For Si7Ge3 (Cm), we search for the biaxial strain in the (100) plane that brings the strain normal to the plane to -1.27 % within 0.10 %. Each run is a GFN1-xTB calculation in tblite. We can run the calculation at -2, -1, +1 and +2 %, and at no other setting.

The search begins at +1 %, with a result of -0.69 %.

The result so far is too high, and a crystal that is stretched in a plane usually gets thinner across it. On that basis the search continues with +2 %, which returns -1.31 %.

Since this is within the tolerance, we stop here.

If we interpolate between the runs, the setting for exactly -1.27 % comes out at about +1.94 %.